This problem asks for the thickness of a film with (110) faces that brings the mean nearest-neighbour distance of FeNi (P4/mmm) to 2.4728 Å, within 0.0030 Å. Each run is a PET-OMat-S calculation in UPET. Calculations can be carried out only at the following settings: 3.5, 7, 10.5 and 14 Å.

Starting at 10.5 Å, the calculation gives 2.4829 Å. This value is too high. Since a single run does not show in which direction to move, a second run is made at 14 Å. It gives 2.4878 Å.

Since the last step went the wrong way, 7 Å, on the opposite side, is tried next. The result is 2.4731 Å. This result is acceptable within the tolerance, which ends the search.

For reference, all runs are collected in the following table in the sequence in which they were made.

```json
[
  {"thickness (Å)": 10.5, "mean nearest-neighbour distance (Å)": 2.4829},
  {"thickness (Å)": 14, "mean nearest-neighbour distance (Å)": 2.4878},
  {"thickness (Å)": 7, "mean nearest-neighbour distance (Å)": 2.4731}
]
```